Goal: among 8 crystals of space group R-3m, find one with a maximum zone-centre phonon frequency without LO shift of 586 cm⁻¹ within 20 cm⁻¹. Each candidate is calculated in turn with r2SCAN using the unnamed code. Each candidate's mean nearest-neighbour distance, known from earlier calculations, is shown in the table.

\begin{tabular}{lr}
\hline
candidate & mean nearest-neighbour distance (Å) \\
\hline
ZrSn3S8 & 2.579 \\
Ca3LiMgB3N6 & 1.720 \\
Sc4GaN5 & 2.215 \\
Al4C3 & 1.962 \\
Cs2BrF & 3.210 \\
Ga4C3 & 2.008 \\
Ti2Ni3S2 & 2.285 \\
In4C3 & 2.234 \\
\hline
\end{tabular}

Earlier results for crystals of space group R-3m show that those with a larger mean nearest-neighbour distance mostly have a lower maximum zone-centre phonon frequency without LO shift. This guides the choice.

The first candidate is Ti2Ni3S2, and its maximum zone-centre phonon frequency without LO shift comes out as 395 cm⁻¹. Too low. Turning to a smaller mean nearest-neighbour distance, the next candidate is Sc4GaN5 (2.215 Å), which gives 683 cm⁻¹. Too high. Turning to a larger mean nearest-neighbour distance, the next candidate is In4C3 (2.234 Å), which gives 543 cm⁻¹. No untried candidate has a mean nearest-neighbour distance between 2.215 Å and 2.234 Å, which is where the results so far and the search rule place the wanted crystal. The search therefore stops here. Of all results, the one for In4C3 came closest, with 543 cm⁻¹.